### Selecting among crystals of three elements by volume per atom

Which of 9 crystals of three elements reaches a volume per atom of 13.43 Å³, within 0.60 Å³? Candidates are calculated one after another with PBEsol in VASP. The table gives the known mean atomic mass of every candidate.

| candidate | mean atomic mass (u) |
|---|---|
| HfPtSi2 (Pmmm) | 107.44 |
| NaFeSe2 (P4_12_12) | 59.19 |
| Al3Cu2Rh (Fmm2) | 51.82 |
| HgCdSe2 (P3m1) | 117.74 |
| GaIn3As4 (P-4m2) | 89.23 |
| HfTa7N8 (Cmmm) | 97.32 |
| Dy3AlN (Pm-3m) | 105.70 |
| ZnSnBi2 (R3m) | 150.51 |
| CuAg2Sn (Pmn2_1) | 99.50 |

In earlier results for crystals of three elements, the mean atomic mass and the volume per atom mostly rise together. A candidate with a higher mean atomic mass is therefore expected to have a larger volume per atom.

Starting with ZnSnBi2, the calculated volume per atom is 33.77 Å³. The result is above target. Next is NaFeSe2, with a lower mean atomic mass of 59.19 u, giving 23.85 Å³. Al3Cu2Rh follows, chosen for its lower mean atomic mass of 51.82 u. Result: 13.65 Å³. That meets the target within the tolerance. This crystal is the one sought, and the search ends here.